**Finding the share of Sn replaced by Pb at which Sn3O4 (P2_1/c) reaches a set volume per atom**

Question: which share of Sn replaced by Pb gives Sn3O4 (P2_1/c) a volume per atom of 18.3 Å³, within 0.1 Å³? It is answered by runs with r2SCAN+rVV10 in VASP 6.6.1. Results can be obtained for 0, 16.7, 66.7, 83.3 and 100 %, and for no other settings.

Run one is made at 16.7 % and gives 16.7 Å³. Too low so far. A second run at 83.3 %, needed to see the direction, gives 17.7 Å³. Since the last step helped but fell short, 100 % comes next. It gives 18.3 Å³. That result is close enough to the target of 18.3 Å³, and the search stops after three runs.